Among 12 crystals that contain strontium, one with a mean nearest-neighbour distance of 3.05 Å, within 0.04 Å, is sought. The mean nearest-neighbour distance is calculated for one candidate after another with PBEsol in the unnamed plane-wave code.

The table below gives the mean atomic mass, which is known beforehand for each candidate.

| candidate | structure | mean atomic mass (u) |
|---|---|---|
| SrPt6B2 | P6/mmm | 142.2 |
| Sr4IrSbO8 | C2/m | 56.6 |
| Sr3GeO | Pm-3m | 70.3 |
| SrMg2AsP | P4mm | 48.4 |
| BaSrO4 | Cmmm | 48.2 |
| Sr4CoSbO8 | C2/m | 47.1 |
| SrSc2TiO6 | P4/mmm | 32.1 |
| BaSrOsO4 | I4mm | 68.5 |
| Sr2MgSb2 | Cmc2_1 | 88.6 |
| SrIn2Ag | P4/mmm | 106.3 |
| SrCu2O3 | Cmmm | 43.8 |
| SrCuSeF | P4/nmm | 62.3 |

It is known from earlier results for crystals that contain strontium that the mean nearest-neighbour distance is mostly larger when the mean atomic mass is higher. The search is directed accordingly. As the first candidate, SrCuSeF is calculated, and its mean nearest-neighbour distance comes out as 2.47 Å. The value lies below the target. The next candidate, SrIn2Ag, has a higher mean atomic mass (106.3 u) and yields 3.08 Å. The target of 3.05 Å is met by SrIn2Ag, with 3.08 Å, after two runs.